**Share of Os replaced by Ru as a control parameter for the mean nearest-neighbour distance of Os (hcp)**

For Os (hcp), the share of Os replaced by Ru required to bring the mean nearest-neighbour distance to 2.6784 Å, within 0.0020 Å, was established by a series of PBE calculations with VASP 6.6.1. Runs can be performed only at the settings 0, 25, 50, 75 and 100 %, and no intermediate values are accessible.

A value of 2.6581 Å resulted from the initial run at 100 %. The first run was performed at an end of the range of settings and fell short of the target. The remaining candidates therefore lay on one side only, and the calculation was repeated with 75 %, giving 2.6625 Å. A further step in the same direction was taken to 50 %, because the previous one had fallen short. This gave 2.6656 Å. The direction of the last step was correct, but a larger change was needed. At 25 %, a value of 2.6780 Å was found. Agreement within the tolerance was thereby reached after four runs, and the search was ended.